For Zr3GeO8 (Pmmm), the strain along [010] under uniaxial stress is varied until the volume per atom comes within 0.010 Å³ of 12.419 Å³, with each setting calculated in VASP at the LAK level. The available settings are limited to 0, +1, +2 and +3 %, and no runs are possible at other values.

A first calculation at +3 % yields 12.603 Å³. Because stretching a crystal usually gives it more volume and the current value is too high, +1 % is chosen for the next run. It yields 12.426 Å³. With this result inside the tolerance, the search is complete after two runs.